**Finding the thickness of a film with (111) faces at which Ni (fcc) has a given density of states near the Fermi level**

Exercise: at which thickness of a film with (111) faces does the density of states near the Fermi level of Ni (fcc) reach 1.77 states/eV per atom, within 0.01 states/eV per atom? We answer this with calculations using WC in FLEUR MaX-R8.1. The atomic positions and cells had already been relaxed with PBE. Calculations are available only at 4.1, 8.1, 12.2 and 16.3 Å.

The first setting is 4.1 Å. The value there is 1.96 states/eV per atom. Since the first run sits at the end of the range and gives a value that is too high, only one direction is open. We try 12.2 Å. This gives 1.80 states/eV per atom. The direction was right. The step was too small. A run at 16.3 Å gives 1.77 states/eV per atom. This is within the tolerance, so the search ends.